Using SevenNet-0 in SevenNet 0.13.0, we search for the pressure at which the volume per atom of Co4Si3Ge (R3) equals 11.041 Å³ within 0.040 Å³. Calculations can be run at 0, 4, 8 and 16 GPa and at no other settings.

Starting at 0 GPa gives 11.248 Å³. So far the result is too high, and pressure lowers the volume per atom. The search therefore moves to 4 GPa, giving 11.025 Å³. The result meets the target of 11.041 Å³ within tolerance, and the search is complete.